Finding the biaxial strain in the (010) plane at which Mg2Zn3O5 (Imm2) attains a target strain normal to the plane

The question here is at which biaxial strain in the (010) plane the strain normal to the plane of Mg2Zn3O5 (Imm2) reaches -1.2 %, within 0.3 %. I answered it with r2SCAN calculations in VASP 6.6.1. I could run the calculations only at the following settings: -3, -1.5, +1.5 and +3 %.

A first run at -1.5 % resulted in 1.4 %. It is known that a crystal that is stretched in a plane usually gets thinner across it. Because the current value was too high, this pointed to +3 % as the next setting, and the run there gave -2.4 %. A linear estimate from the last two results puts the target near +1.6 %. I used the closest available setting, +1.5 %, which gave -1.3 %. With this value inside the tolerance, I ended the search, having made three runs.